# Finding the shear strain between [010] and [100] that gives Mn2AlCu (Pmmm) the wanted mean nearest-neighbour distance

The question here is at which shear strain between [010] and [100] the mean nearest-neighbour distance of Mn2AlCu (Pmmm) reaches 2.6127 Å, within 0.0010 Å. I answer it with calculations using MACE-MPA-0 in MACE. Runs are possible only at the following settings: 0, +0.75, +1.5 and +2.25 %.

The first run, at +1.5 %, gives 2.5989 Å. The value is too low, but one point does not show the direction. I try +0.75 % next, which gives 2.6059 Å. Linearly, the last two runs point to about +0.02 %. The run at 0 %, as close as the settings allow, gives 2.6130 Å. The result is within the tolerance, so no further runs are needed. The search took three runs in total.